The target is a volume per atom of 11.075 Å³ for Mg2SiGeN4 (P2_1), to within 0.020 Å³. The setting varied is biaxial strain in the (010) plane, and each run uses PET-OMAD-S in UPET 0.3.1. The data cover the settings -1, -0.5, 0, +0.5 and +1 % and no others.

A first calculation at 0 % returns 11.211 Å³. It is known that stretching a crystal usually gives it more volume. With the current value too high, the next run uses −1 % and yields 11.061 Å³. That result meets the target of 11.075 Å³ within the tolerance, so no further runs are needed. Interpolation between the runs places an exact 11.075 Å³ at roughly −0.907 %.